Calculations with PW91 in FLEUR MaX-R8.1 serve to find the thickness of a film with (001) faces that brings the band gap of CaTe (rock salt) to 1.607 eV, to within 0.008 eV. All structures were first relaxed with PBEsol and then used for these calculations. Calculations are available only at 9.4, 12.6, 15.7 and 18.9 Å, so the answer must be chosen from these settings.

The search begins at 18.9 Å with a value of 1.575 eV.

The value from the first run, made at a limiting setting, falls below the target. The search therefore continues on the only side left, where 15.7 Å gives 1.608 eV. With this result inside the tolerance, the search stops.